Searching crystals that contain sulfur for a wanted volume per atom

This search asks which of 11 crystals that contain sulfur reaches a volume per atom of 16.87 Å³, within 0.30 Å³. We use PBEsol+D3(BJ) in VASP 6.6.1 and calculate one candidate at a time.

To guide the search, we can use the mean atomic mass of each candidate, which is already known and given in the table.

```
candidate,mean atomic mass (u)
LaS (rock salt),85.48
Ca3CS (Pm-3m),32.86
NaHS (P2_1/m),18.69
ZnCu2SnSe3S (Cm),72.52
CuInS2 (P-4m2),60.62
CdS (zinc blende),72.23
MgS (rock salt),28.18
ZnCd3S4 (P-43m),66.36
Cd4TeSe2S (P-42m),95.91
Zn2In2S5 (R3m),57.86
InCuSeS (Pmm2),72.35
```

To choose among the candidates, we relied on a trend seen in earlier results for crystals that contain sulfur: a higher mean atomic mass mostly goes with a larger volume per atom.

We start with Cd4TeSe2S. Its volume per atom is 27.83 Å³.

That lies above the target, so we move to NaHS, which has a lower mean atomic mass of 18.69 u. The calculation gives 15.53 Å³.

If the result changes linearly with the mean atomic mass through the last two points, the target lies at about 27.10 u. We therefore take MgS, whose mean atomic mass of 28.18 u is the closest left, and get 16.73 Å³.

This crystal is therefore the one we set out to find, with 16.87 Å³ as the target, and no further candidates needed checking.